## Finding the biaxial strain in its plane that gives BiSbTe2S (single layer) a chosen band gap

For BiSbTe2S (single layer), the question is at which biaxial strain in its plane the band gap reaches 0.847 eV, within 0.007 eV. Calculations with PBE in VASP 6.6.1 answer it one run at a time. It helps to keep in mind that the calculations cover just -1, -0.5, 0 and +1 %, and nothing beyond these settings.

We begin at 0 %, which gives 0.775 eV. This falls short of the target. One result alone cannot tell us the direction to go, so we try +1 % next and get 0.706 eV. Following a straight line through the latest two runs leads to roughly −1.04 %. At −1 %, the closest setting, the value is 0.847 eV. That result lies within the tolerance, and the search ends here, after three runs.